The question addressed here is at which pressure the elastic constant C11 of SiO2 (P4_12_12) reaches 57 GPa, within 2 GPa. It is answered by PBEsol calculations in VASP. The set of settings at which runs are possible is limited to 0, 1.5, 3 and 6 GPa.

The first run, at 0 GPa, gives 52 GPa.

The search began at an extreme of the available settings. The value obtained there was too low, which leaves only settings on one side. Of these, 1.5 GPa is taken next and gives 58 GPa. The target is reached at 1.5 GPa, where the value is 58 GPa. In total, two runs were required.